The question addressed was which of 13 crystals of space group P4/nmm that contain aluminium attains an elastic constant C33 of 124.59 GPa, within 8.00 GPa. The elastic constant C33 was calculated successively for single candidates, using PET-OMAD-S with UPET. The candidates are listed below together with their volume per atom, taken from earlier calculations.

```
candidate  volume per atom (Å³)
AlWN                     12.097
LiAl2Cd2                 20.956
LiAl2Hg2                 20.896
BaAl2                    28.015
InAlN2                   10.636
MgAlSi                   17.773
TiAl4Cu                  17.729
NaAlSi                   20.545
TaAlN                    12.961
NbAlN                    13.007
LiAl2Ag2                 18.499
LiZn2Al2                 17.340
AlAgSi                   16.782
```

Among crystals of space group P4/nmm that contain aluminium, a larger volume per atom has mostly been found together with a lower elastic constant C33 in earlier results. The choice of the next candidate is guided by this.

1. For NaAlSi, calculated first, the result was 55.57 GPa.
2. Since the last result was too low, a candidate with a smaller volume per atom was taken. For AlAgSi (16.782 Å³), 144.33 GPa was obtained.
3. Drawing a straight line through the previous two results pointed to a volume per atom of about 17.619 Å³. Among those left, TiAl4Cu (17.729 Å³) was closest. Its result was 106.15 GPa.
4. A result below the target was obtained, so LiZn2Al2 was selected, having a smaller volume per atom of 17.340 Å³. The calculation gave 129.48 GPa.

This crystal meets the tolerance and is recorded as the result of the search, which required four runs.